How the maximum zone-centre phonon frequency without LO shift of LiRuN (P6_3mc) depends on biaxial strain in the (0001) plane: status of the search

For LiRuN (P6_3mc), I want to know at which biaxial strain in the (0001) plane the maximum zone-centre phonon frequency without LO shift equals 624.8 cm⁻¹ to within 2.0 cm⁻¹. I run Quantum ESPRESSO 7.5 with PBEsol at a series of settings to find out. I can only run calculations at the following settings: 0, +0.8, +1.6 and +2.4 %.

I started at 0 %, which gives 653.2 cm⁻¹. Since the first value, taken at one end of the available settings, was too high, the remaining candidates all lie on a single side. Next comes +0.8 %, and it gives 639.7 cm⁻¹. The linear estimate from the last two runs is about +1.68 %. At +1.6 %, the nearest setting I can use, the result is 625.2 cm⁻¹. That is close enough to the target of 624.8 cm⁻¹, and the search ends here.